The task was to identify, among 11 crystals that contain aluminium, a crystal with an elastic constant C11 of 83.3 GPa ± 6.0 GPa. I calculated candidates one by one using PET-OMAD-S in UPET. I start from the formation energy of the candidates, which earlier calculations have already determined. The values are listed below.

| candidate | formation energy (eV/atom) |
|---|---|
| CaAl2 (I4/mmm) | -0.117 |
| Al2In2Sb3P (R3m) | -0.108 |
| Al2In (I4/mmm) | 0.126 |
| ZrAlCu2 (Heusler) | -0.375 |
| Ta3Nb3Al2 (R32) | -0.152 |
| GaAlAs2 (I-42d) | -0.367 |
| Al4P2S3 (P-6m2) | -0.526 |
| MgAlAu2 (P6_3/mmc) | -0.526 |
| AlN (wurtzite) | -1.494 |
| InAlN2 (I-42d) | -0.731 |
| TiAl2Ru (F-43m) | -0.527 |

For crystals that contain aluminium, earlier results show that a higher formation energy mostly goes with a lower elastic constant C11, and I choose the next candidate on that basis.

My first calculation was for GaAlAs2. It gave 97.9 GPa. Since the value exceeds the target, I took Ta3Nb3Al2, whose formation energy is higher at -0.152 eV/atom. The result was 225.1 GPa. For Ta3Nb3Al2 the value moved the wrong way, so the formation energy is only a rough guide. The search continued. To bring the value down, I picked Al2In, with a higher formation energy (0.126 eV/atom), and got 87.3 GPa. That matches the target of 83.3 GPa within the tolerance, so this is the crystal I was after.